We look for a density of states near the Fermi level of 0.05 states/eV per atom, within 0.01 states/eV per atom, among 11 crystals that contain carbon. The candidates are calculated one after the other with vdW-DF-cx, run in VASP 6.6.1. The atomic positions and cell shapes had already been relaxed with PBEsol. The present calculations start from those structures.

The mean atomic mass of every candidate is known beforehand and is shown below.

```
candidate  structure  mean atomic mass (u)
LaC2          I4/mmm                    54
LiAgB2C2       P-3m1                    27
YC2           I4/mmm                    38
Ta3C2       P6_3/mmc                   113
Si4GeC          P3m1                    33
InAgB2C2       P-3m1                    45
Si2GeC           R3m                    35
Zr3C2       P6_3/mmc                    60
LuC2          I4/mmm                    66
NaAgB2C2       P-3m1                    29
Si4Ge3C         Amm2                    43
```

Among crystals that contain carbon, a higher mean atomic mass has mostly gone with a higher density of states near the Fermi level in earlier results. This helps us decide which candidate to try.

We begin with LaC2. Its density of states near the Fermi level comes out as 0.34 states/eV per atom. Too high. To bring the value down, we move to a lower mean atomic mass. The next candidate is LiAgB2C2 with 27 u, and it gives 0.04 states/eV per atom. This is within the tolerance of the target, so this crystal is the one we were looking for.